The question is which strain along [100] under uniaxial stress gives SnPbSeS (Amm2) a minimum direct gap of 0.558 eV, to within 0.004 eV. I answered it with LDA calculations in GPAW with local orbitals. Geometries come from an earlier relaxation with r2SCAN+rVV10. Runs are only available at -3, -2, -1 and 0 %.

At 0 % the result is 0.608 eV. The value from the first run, at the edge of the available settings, is too high. That leaves one direction only, and -2 % gives 0.557 eV. Close enough to 0.558 eV, so that ends the search after two runs. For exactly 0.558 eV, interpolation gives about -1.96 %.